## Choosing the strain along [0001] under uniaxial stress for a target mean nearest-neighbour distance in Co7W3Mo3 (R3m)

We want to know at what strain along [0001] under uniaxial stress the mean nearest-neighbour distance of Co7W3Mo3 (R3m) comes to 2.4715 Å, give or take 0.0007 Å. To find out, we run PBEsol in VASP. The settings we are able to run are 0, +1, +2 and +3 %, and no others.

Starting at 0 %, we obtain 2.4614 Å. A value that is too low has to be corrected, and because stretching a crystal usually moves its atoms apart, the correction means going to +1 %. That run gives 2.4678 Å. From the last two runs, a linear estimate puts the target at roughly +1.6 %. We run at +2 %, as close as we can get, and obtain 2.4716 Å. The result lies within the tolerance, which completes the search.

The table below lists every run described above, in the order in which it was made.

| strain (%) | mean nearest-neighbour distance (Å) |
|---|---|
| 0 | 2.4614 |
| 1 | 2.4678 |
| 2 | 2.4716 |